The question is at which strain along [0001] under uniaxial stress the mean nearest-neighbour distance of Al2Ni (CdI2 type) reaches 2.428 Å, within 0.001 Å. We answer it with PET-MAD-S 1.6 calculations in UPET 0.3.1. For this question, the choice is limited to -2.4, -1.6, -0.8 and 0 %, since those are the only settings at which runs are possible.

Run 1 is at -0.8 % and yields 2.445 Å. The current value is too high, and stretching a crystal usually moves its atoms apart. This points to -2.4 % as the next setting. The run gives 2.429 Å. That meets the target within the tolerance, which ends the search after two runs.